Search for the biaxial strain in the (0001) plane that gives Ti4ZnSnN2 (P-6m2) a target mean nearest-neighbour distance

The question is at which biaxial strain in the (0001) plane the mean nearest-neighbour distance of Ti4ZnSnN2 (P-6m2) reaches 2.268 Å, within 0.001 Å. Calculations with PET-OMAD-S in UPET 0.3.1 answer it. Only the settings -1, -0.5, 0, +0.5 and +1 % are available for runs.

The first setting is 0 %. It yields 2.265 Å. The last result was too low. It follows from physics that stretching a crystal usually moves its atoms apart. The search accordingly proceeds to +1 %. The run gives 2.271 Å. The last two results define a straight line. It meets the target near +0.50 %. The next run is at +0.5 %, the nearest available setting, and gives 2.268 Å. The target of 2.268 Å is met within the tolerance. The search stops here.